Calculations with PET-OMAD-S in UPET 0.3.1 are used to find at which strain along [001] under uniaxial stress the volume per atom of CaS (rock salt) equals 22.150 Å³, within 0.030 Å³. Calculations are available only at -1.2, 0, +1.2 and +2.4 %.

The search begins at 0 %, which gives 22.345 Å³. The value found up to this point is too high. Stretching a crystal usually gives it more volume, so the search moves to −1.2 %, where the result is 22.159 Å³. The result is within the tolerance, and with that the search is complete after two runs.